# Setting the mean nearest-neighbour distance of WSiGe (Cm) by varying the strain along [001] under uniaxial stress

At which strain along [001] under uniaxial stress does the mean nearest-neighbour distance of WSiGe (Cm) reach 2.6414 Å, within 0.0007 Å? Runs with PET-OMat-S in UPET answer this. The choice is limited to -1.6, -0.8, 0, +0.8 and +1.6 %, since calculations are possible at these settings and at no others.

Starting at 0 %, the result is 2.6379 Å.

It is known that stretching a crystal usually moves its atoms apart. Because the current value is too low, the next run used +1.6 % and obtained 2.6447 Å.

The last two runs, joined by a straight line, point to about +0.82 %. At +0.8 %, the nearest available setting, the result is 2.6415 Å.

This is within the tolerance. The search is complete after three runs.

For reference, the runs described so far are listed below in the order of their execution.

```
strain (%)  mean nearest-neighbour distance (Å)
0                                        2.6379
1.6                                      2.6447
0.8                                      2.6415
```